We calculate the band gap of NiF2 (rutile) with LAK in VASP at several values of the biaxial strain in the (001) plane until it equals 3.441 eV within 0.006 eV. Each structure was first relaxed with PBEsol. Runs can be made at -2.4, -1.2, 0, +1.2 and +2.4 % only.

First, at +2.4 %, the result is 3.348 eV. Since the first run, at an end setting, already gave a value that is too low, only one side is left. Next: +1.2 %, giving 3.399 eV. The last two runs, joined by a straight line, point to about +0.2 %. At 0 %, the closest available, the result is 3.438 eV. The target of 3.441 eV is met within the tolerance, and the search stops here.